# The band gap of Al2SbP (R3m) as a function of the pressure

For Al2SbP (R3m), the aim is a band gap of 0.64 eV, within 0.02 eV, and the quantity to be varied is the pressure. The calculations were carried out at the r2SCAN level in VASP 6.6.1. Calculations are, however, available only at 0, 2, 4 and 8 GPa, so the answer must be drawn from these settings alone.

The calculation at 2 GPa returns 0.73 eV.

To learn how the value responds, a second calculation is carried out at 4 GPa, the first having come out too high. It yields 0.63 eV.

This falls within the tolerance, and the search concludes after two runs.